**Choosing one of the crystals that contain cadmium by its effective hole mass**

The question here was which of the 12 crystals that contain cadmium reaches an effective hole mass of 0.452 mₑ to within 0.020 mₑ. I used PBEsol in GPAW 26.7.0 and calculated the candidates one after the other. Earlier calculations give the minimum direct gap for every candidate. I list them below.

| candidate | structure | minimum direct gap (eV) |
|---|---|---|
| ZnCdTeSe | P3m1 | 0.7 |
| Zn3CdSe4 | P-43m | 1.0 |
| MgZn2Cd3S6 | P3m1 | 1.4 |
| MgZnCdO3 | Cm | 0.8 |
| Cd4Te3Se | I-42m | 0.6 |
| CdHgSn2Te4 | Cm | 0.6 |
| K4CdAs2 | R-3m | 0.8 |
| ZnCd6Te6S | Cm | 0.6 |
| CdPbTeS | P3m1 | 1.0 |
| ZnBe3Cd2Te3Se3 | P31m | 1.3 |
| MgCdTe2 | R3m | 1.3 |
| Cd3HgSeS3 | Pm | 0.4 |

My choice was guided by a trend in earlier results for crystals that contain cadmium: those with a larger minimum direct gap mostly also have a larger effective hole mass.

My first calculation was for MgCdTe2, with a result of 0.254 mₑ. Since the result was below the target, I moved to a larger minimum direct gap and tried MgZn2Cd3S6 (1.4 eV), which gave 0.438 mₑ. That meets the target of 0.452 mₑ within the tolerance, so this is the crystal I wanted, found after two runs.